The question addressed here is which of 14 sulfur-doped crystals has a substitution energy of 4.15 eV, within 0.20 eV. The substitution energy is calculated with HSE06 in the unnamed plane-wave code for one candidate at a time.

Earlier calculations have already provided the change in volume per atom for every candidate, and these values are collected below.

| candidate | crystal structure | defect | change in volume (%) |
|---|---|---|---|
| NbGaO4 | C2/m | S-doped, cell of 36 atoms | 3.329 |
| TaC | rock salt | S-doped, cell of 54 atoms | 1.664 |
| BiVO4 | I4_1/amd | S-doped, cell of 36 atoms | 6.809 |
| Y2Si2O7 | P2_1/m | S-doped, cell of 44 atoms | 2.167 |
| Ba2NaTa3O9 | P-3m1 | S-doped, cell of 30 atoms | 2.987 |
| ZnGeO3 | Pnma | S-doped, cell of 40 atoms | 3.722 |
| Ba3SnO | Pm-3m | S-doped, cell of 40 atoms | 3.678 |
| IrO2 | P4_2/mnm | S-doped, cell of 24 atoms | 3.794 |
| Ba2IrO4 | I4/mmm | S-doped, cell of 35 atoms | 3.189 |
| In8As5N3 | I-4m2 | S-doped, cell of 32 atoms | -0.533 |
| MgWO4 | P2/c | S-doped, cell of 24 atoms | 9.792 |
| BaCu4As2 | R-3m | S-doped, cell of 28 atoms | -0.663 |
| VO2 | P4_2/mnm | S-doped, cell of 24 atoms | 14.369 |
| Zr3InN2 | P6_3/mmc | S-doped, cell of 36 atoms | 2.171 |

Earlier results for sulfur-doped crystals show that those with a larger change in volume per atom mostly have a higher substitution energy, and this trend guides the choice of candidates.

The search begins with S-doped BaCu4As2, whose substitution energy comes out as -0.15 eV.

Since this is too low, a crystal with a larger change in volume per atom is taken next: S-doped MgWO4, with a change in volume per atom of 9.792 %, which gives 4.31 eV.

This crystal thus meets the target of 4.15 eV, which concludes the search.